This study searches 11 crystals of space group F-43m for a maximum zone-centre phonon frequency without LO shift of 783.8 cm⁻¹ within 30.0 cm⁻¹. Each candidate is evaluated in turn with PBEsol as implemented in GPAW 26.7.0.

The mean atomic mass, already known for every candidate, is listed below.

| candidate | mean atomic mass (u) |
|---|---|
| CsKNiF6 | 38.3 |
| Li2AuSn | 82.4 |
| CaLiSn2 | 71.1 |
| AlCu2Ag | 65.5 |
| CsKPdF6 | 43.6 |
| ZnTeO4 | 42.8 |
| SnSiO4 | 35.1 |
| MgAl4PbO8 | 33.4 |
| Li2InPd | 58.8 |
| CsKPtF6 | 53.5 |
| Na2GaIn | 57.6 |

Previous results for crystals of space group F-43m reveal an inverse correlation: those with a higher mean atomic mass mostly exhibit a lower maximum zone-centre phonon frequency without LO shift. This informs the order of evaluation.

The initial calculation, for CsKPtF6, returns a maximum zone-centre phonon frequency without LO shift of 570.6 cm⁻¹. With the value too low, a lower mean atomic mass is sought, and CsKPdF6 (43.6 u) is selected. It returns 577.4 cm⁻¹. Since the result lies below the target, the next candidate should have a lower mean atomic mass. The choice is MgAl4PbO8 (33.4 u), giving 795.2 cm⁻¹. This crystal thus satisfies the target, and the search ends after three runs in total.